The task is to determine the strain along [001] under uniaxial stress that brings the minimum direct gap of NaH (rock salt) to 5.825 eV within 0.004 eV. All runs use HSE06@PBE in GPAW. Before these calculations, all structures had been relaxed with PBEsol. The accessible settings are limited to -2.4, -1.2, 0, +1.2 and +2.4 %.

The search starts at -2.4 %, which gives 5.852 eV.

The extreme setting used first gave a value above the target, so the search continues on one side only, with -1.2 %. The result is 5.833 eV.

Continuing in the same direction, the run at +1.2 % gives 5.796 eV.

Between -1.2 % and +1.2 % the result crosses the target. The run at 0 % gives 5.815 eV.

The results for the adjacent settings -1.2 % and 0 % enclose 5.825 eV, yet each lies outside the tolerance. The closest result belongs to -1.2 % and amounts to 5.833 eV. Joining the two results by a straight line gives an estimate of about -0.7 % for the target.